There are 16 crystals that contain silicon to choose from, and the goal is a mean nearest-neighbour distance of 1.804 Å within 0.030 Å. Candidates are calculated in turn with LDA in Quantum ESPRESSO.

The mean atomic mass is already known for every candidate and is listed below.

| candidate | mean atomic mass (u) |
|---|---|
| TiSi5C6 (P3m1) | 22 |
| Si2GeO6 (C2) | 25 |
| SrCo2Si2 (I4/mmm) | 52 |
| ZrMoSi2 (R-3m) | 61 |
| Ti2SiGeO8 (Imm2) | 27 |
| TiVSi2 (Pmmm) | 39 |
| ZrSiC2 (P6_3mc) | 36 |
| SiGePb2O8 (Pm) | 54 |
| CoNiIrSi6 (I4mm) | 53 |
| ZnPt5Si (P4/mmm) | 153 |
| SiGe (I-4m2) | 50 |
| Si3N4 (Fd-3m) | 20 |
| CoSi (C2/m) | 44 |
| SrSi2 (P4_332) | 48 |
| SrPd2Si2 (I4/mmm) | 71 |
| NbNiRuSi2 (I-4m2) | 62 |

Among crystals that contain silicon, a higher mean atomic mass has mostly gone with a larger mean nearest-neighbour distance in earlier results, so the next candidate is chosen accordingly.

The search begins with ZnPt5Si, which gives 2.506 Å.

To bring the value down, the next candidate has a lower mean atomic mass: SrPd2Si2 (71 u). The result is 2.601 Å.

The value for SrPd2Si2 went away from the target despite its mean atomic mass, so that property alone does not settle it. The search goes on from here. To bring the value down, the next candidate has a lower mean atomic mass: Si3N4 (20 u). The result is 1.794 Å.

The value is acceptably close to 1.804 Å, which makes this crystal the answer.